## The density of YMgAg (P-62m) as a function of share of Ag replaced by Au

At what share of Ag replaced by Au does the density of YMgAg (P-62m) reach 6.01 g/cm³ within 0.10 g/cm³? Runs with r2SCAN in VASP settle this. Calculations are available only at 0, 33.3, 66.7 and 100 %, so the answer must be chosen from these settings.

At 100 %, the starting point, the result is 7.76 g/cm³. The opening run, at the outermost setting, returned a value that is too high. The remaining candidates all lie on one side of it, so 66.7 % follows, with a result of 6.86 g/cm³. The last two points, joined by a straight line, meet the target at roughly 35 %. The closest available setting is 33.3 %, with a result of 6.03 g/cm³. This meets the target of 6.01 g/cm³ within the tolerance, and no further runs are needed.